At which share of O replaced by S does the band gap of MgZnCdO3 (Cmc2_1) reach 1.16 eV, within 0.06 eV? Calculations with PBE+D3(BJ) in SIESTA answer this. Sampling is restricted to 0, 66.7, 83.3 and 100 %, with nothing in between.

With 100 % as the starting point, the value is 2.14 eV.

Too high: that was the outcome of the first run, made at the end of the available range. With the search now confined to one side, 83.3 % is tried next and gives 1.36 eV.

Since the last step fell short, the next run goes further, to 0 %, and gives 1.03 eV.

Bracketed by 0 % and 83.3 %, the target calls for a run at 66.7 %, which gives 1.34 eV.

Neither 0 % nor 66.7 % hits the target of 1.16 eV within the tolerance, although the two neighbouring settings bracket it. With 1.03 eV, 0 % comes closest. On a straight line between their results, the target falls at about 28 %.